Sought: one of 10 crystals of three elements with a density of 5.94 g/cm³, within 0.10 g/cm³. Candidates are calculated one at a time with SevenNet-l3i5+D3(BJ) in SevenNet 0.13.0. Each candidate is listed with its known mean atomic mass:

```
candidate,mean atomic mass (u)
WTeSe (P-6m2),130
Zn2CdO3 (Imm2),49
Sc4InN5 (I4/mmm),36
ScAsO4 (I-4),31
ZrSi4C5 (R3m),26
AlGa3O6 (R3),33
Mg2AsI (R3m),63
CaMg2Bi2 (P-3m1),101
Si4GeC5 (R3m),25
In2AsP (P-4m2),84
```

Among crystals of three elements, those with a higher mean atomic mass have mostly had a higher density in earlier results, and the search uses this.

AlGa3O6 is calculated first and gives 5.78 g/cm³. The value falls short of the target, so the next candidate has a higher mean atomic mass. Sc4InN5, at 36 u, gives 5.24 g/cm³. The rule of thumb fails for Sc4InN5, whose result lies further from the target. The mean atomic mass is not the only factor. Since the value fell short of the target, Zn2CdO3, with its higher mean atomic mass of 49 u, was taken next, giving 5.97 g/cm³. This is within the tolerance, and the search stops at this crystal after three runs.